## Finding a crystal with a chosen band gap among crystals of space group C2/m

Among 16 crystals of space group C2/m, I looked for one with a band gap of 6.5 eV, within 0.2 eV. I calculated the band gap with HSE06@PBE in GPAW, one candidate at a time. The geometries were relaxed with PBEsol in a separate step before I ran these calculations.

For all candidates the mean atomic mass was known beforehand, as listed here.

```
candidate     mean atomic mass (u)
Ba2LaNbO6                    60.25
Ca3Nb4Pb3S16                 62.55
Hf3SiGe2N8                   58.63
SiO2                         20.03
Al4GeO8                      23.73
Sr2TaAlS6                    57.55
YAlN2                        35.98
Y2Hf2O7                      58.80
Be3CdF8                      24.29
KNaGa2O4                     33.19
Tl2TeO3                      97.39
ZrSi3O8                      25.29
Mg3CdH2F6                    25.11
Ba2LaSbO6                    63.13
TaInN2O                      67.96
Pb4Te2SeS                   149.38
```

Among crystals of space group C2/m, the earlier calculations mostly pair a higher mean atomic mass with a smaller band gap. I applied this rule only to crystals of space group C2/m when choosing the next candidate.

I started with ZrSi3O8, whose band gap came out as 5.2 eV. Since the result was too low, the next candidate needed a lower mean atomic mass. I chose SiO2, with 20.03 u, and got 7.3 eV. Since the result was too high, the next candidate needed a higher mean atomic mass. I chose Mg3CdH2F6, with 25.11 u, and got 6.5 eV. That matches the target of 6.5 eV within the tolerance, which makes this crystal the one sought. The search took three runs.